**Finding a crystal with a given density among crystals of two elements**

The goal is a density of 5.03 g/cm³, within 0.50 g/cm³, among 11 crystals of two elements. Each candidate is calculated in turn, using PET-OMAD-S in UPET.

For guidance, the known mean atomic mass of every candidate is listed here.

| candidate | structure | mean atomic mass (u) |
|---|---|---|
| KSb2 | cubic Laves | 94.21 |
| CuAu | CsCl type | 130.26 |
| PdIr | P-3m1 | 149.32 |
| Si3Ge5 | P-43m | 55.93 |
| RuMo | WC type | 98.51 |
| Ti2Ge | Fd-3m | 56.12 |
| PdO | P4_2/mmc | 61.21 |
| RbW | CsCl type | 134.65 |
| TaSe4 | P4/mcc | 99.37 |
| Pb3Sb | Pm | 185.84 |
| Au3Pd | I4/mmm | 174.33 |

Among crystals of two elements, a higher mean atomic mass has mostly gone with a higher density in earlier results, and the search uses this as a guide. For PdO, the first candidate, the result is 8.26 g/cm³. Too high. Moving to a lower mean atomic mass, we try Si3Ge5 (55.93 u) and get 4.31 g/cm³. With the result too low, we turn to Ti2Ge, which has a higher mean atomic mass (56.12 u). Result: 5.33 g/cm³. The search is therefore over: this crystal meets 5.03 g/cm³.